The aim was to find the pressure at which Al5CuAg4 (P-6m2) attained a mean nearest-neighbour distance of 2.7003 Å within 0.0020 Å. Calculations were performed with PET-OMat-S in UPET 0.3.1. Only the settings 0, 1.5, 3 and 4.5 GPa were available for the calculations.

The search began at 1.5 GPa, which gave 2.7220 Å. The next step followed from the fact that pressure usually brings the atoms closer together. Given that the value so far was too high, 3 GPa was evaluated and produced 2.7101 Å. A straight line through the last two runs reached the target at about 4.2 GPa. The nearest available setting, 4.5 GPa, gave 2.6998 Å. The target of 2.7003 Å was thus met within the tolerance, and no further runs were made.